Exercise: which of 12 crystals of space group P4/mmm has a transverse speed of sound of 2.69 km/s, within 0.06 km/s? The transverse speed of sound is calculated with MACE-MPA-0 in MACE 0.3.16, one candidate at a time. The mean atomic mass of each candidate is already known. It is listed below.

\begin{tabular}{lr}
\hline
candidate & mean atomic mass (u) \\
\hline
ZrZn2Al & 62.24 \\
Sr2ScTaO6 & 49.71 \\
CdPbS2 & 95.93 \\
NiRu2Si2Ge & 64.94 \\
Mn2NiAg & 69.11 \\
TaCo6Mo & 78.81 \\
ZrVSiC & 45.57 \\
CoWSi2Ge2 & 74.03 \\
Sr2NbPbO6 & 57.13 \\
ZrInN2 & 58.51 \\
Ti4NiRu5 & 75.55 \\
BaSrBiSb5 & 130.34 \\
\hline
\end{tabular}

Earlier results for crystals of space group P4/mmm show that those with a higher mean atomic mass mostly have a lower transverse speed of sound. We use this to choose the next candidate.

The search begins with ZrInN2, which gives 3.07 km/s.

Too high. We move to a higher mean atomic mass and choose Mn2NiAg (69.11 u). This gives 2.44 km/s.

Fit a straight line to the last two results. The target then lies at a mean atomic mass of roughly 64.90 u. So we take NiRu2Si2Ge, whose mean atomic mass is 64.94 u. It gives 2.68 km/s.

So this is the crystal we wanted. The search took three runs.